For CaHf2PbO6 (P4/mmm), the pressure was sought at which the volume per atom equalled 13.386 Å³ to within 0.020 Å³. The volume per atom was calculated with PET-MAD-S 1.6 using UPET 0.3.1. Only the settings 0, 1.5, 3 and 6 GPa were accessible to the calculations.

Starting at 0 GPa, the calculation gave a value of 13.815 Å³. The current value was too high, and because pressure lowers the volume per atom, the search turned to the side this implied. At 1.5 GPa the result was 13.702 Å³. A straight line through the last two results reached the target at about 5.7 GPa. The nearest available setting was 6 GPa, which gave 13.386 Å³. The value was within the tolerance, so the search concluded after three runs.